Controlling the mean nearest-neighbour distance of TaNb3O8 (Cmmm) through the biaxial strain in the (001) plane

A search was made for the biaxial strain in the (001) plane at which the mean nearest-neighbour distance of TaNb3O8 (Cmmm) equals 2.015 Å to within 0.003 Å, using PBEsol as implemented in Quantum ESPRESSO. Calculations are available only at -1, 0, +1 and +2 %, so the search is confined to these settings.

The search begins at 0 %, where the value is 2.009 Å.

Because stretching a crystal usually moves its atoms apart, a result that is too low points to the side of the range where +1 % lies, and the run at that setting gave 2.024 Å.

No available setting meets the target of 2.015 Å within the tolerance. It falls between the results of the adjacent settings 0 % and +1 %, of which 0 % comes closest with 2.009 Å. Linear interpolation between them places the target at roughly +0.4 %.